This section seeks, among 8 crystals that contain scandium, a crystal whose minimum direct gap equals 0.590 eV to within 0.020 eV, with each candidate calculated in turn using LDA as implemented in PySCF. The geometries were not relaxed anew here, but taken from an earlier relaxation with r2SCAN+rVV10.

The search can draw on the mean atomic mass, known for every candidate and set out in the table below.

| candidate | structure | mean atomic mass (u) |
|---|---|---|
| ScNbPb2O6 | Pmm2 | 64.83 |
| ScGeBi3S7 | P3m1 | 80.75 |
| ScGe2SbTe5 | P3m1 | 105.55 |
| ScPbPBr2 | P-6m2 | 88.59 |
| ScPbSbBr2 | P-6m2 | 106.74 |
| ScPbAsBr2 | P-6m2 | 97.38 |
| ScGeBi3Te7 | P3m1 | 136.48 |
| ScGeBi3Se7 | P3m1 | 108.11 |

Previous results for crystals that contain scandium suggest an opposing trend: where the mean atomic mass is higher, the minimum direct gap is mostly smaller, and the search draws on this. Starting with ScPbAsBr2, the calculation gives a minimum direct gap of 0.859 eV. The result lies above the target, so the next candidate should have a higher mean atomic mass. This is ScPbSbBr2, whose mean atomic mass is 106.74 u, and it yields 0.586 eV. With this result, the crystal in question is identified as the one that was sought, after two runs in total.